This search covers 9 films that contain cadmium. The aim is an electron affinity of 3.0 eV, with a tolerance of 0.1 eV, and the electron affinity is computed with LDA in SIESTA 5.4.2 for one candidate at a time. The crystal structures were relaxed beforehand with r2SCAN, a different method from the one used for these values. Previous calculations supply the band gap of each candidate. They are summarised in the following table.

\begin{tabular}{lrrr}
\hline
candidate & crystal structure & film & band gap (eV) \\
\hline
Mg2Zn2CdTe5(010) & Imm2 & 8.9 Å & 2.0 \\
ZnCdSeS(010) & Pmc2\_1 & 21.1 Å & 1.2 \\
Cd5Se2S3(100) & I-4m2 & 4.2 Å & 2.1 \\
Cd2Pb3Se5(010) & C2/m & 6.0 Å & 1.1 \\
CdHg2Te3(11-20) & P3m1 & 6.9 Å & 1.1 \\
MgCd4Te4S(010) & Cm & 4.6 Å & 2.3 \\
CaCd2C3N6(010) & C2/m & 5.3 Å & 2.4 \\
Cd5HgS6(010) & Cm & 12.6 Å & 1.3 \\
BaCd2As2(10-11) & P-3m1 & 10.4 Å & 0.4 \\
\hline
\end{tabular}

Earlier results for films that contain cadmium show that those with a larger band gap mostly have a smaller electron affinity. We use this to guide the choice of candidates.

A first run for MgCd4Te4S(010) yields 3.5 eV.

Since the value is too high, we picked CaCd2C3N6(010), which has a larger band gap of 2.4 eV. The result is 3.1 eV.

The result lies close enough to 3.0 eV, which makes this crystal the one we wanted. The search ended after two runs.